## Tuning the density of BP (wurtzite) by biaxial strain in the (11-20) plane

This section finds the biaxial strain in the (11-20) plane at which the density of BP (wurtzite) comes to 3.018 g/cm³, within 0.007 g/cm³, using calculations with MACE-MPA-0+D3(BJ) in MACE 0.3.16. Calculations are available only at 0, +0.8, +1.6 and +2.4 %.

Starting at 0 %, the result is 3.035 g/cm³. The value found up to this point is too high. Stretching a crystal usually lowers its density, so the search moves to +1.6 %, where the result is 2.960 g/cm³. The results at 0 % and +1.6 % bracket the target. The next setting, +0.8 %, lies between them and gives 2.998 g/cm³. Neither 0 % nor +0.8 % gives a result within the tolerance, even though they are neighbours and the target of 3.018 g/cm³ lies between their results. The closer one is 0 %, at 3.035 g/cm³. A straight-line estimate puts the target at about +0.37 %.

Each of the runs described so far appears in the table below, in the order in which it was carried out.

```json
[
  {"strain (%)": 0, "density (g/cm³)": 3.035},
  {"strain (%)": 1.6, "density (g/cm³)": 2.960},
  {"strain (%)": 0.8, "density (g/cm³)": 2.998}
]
```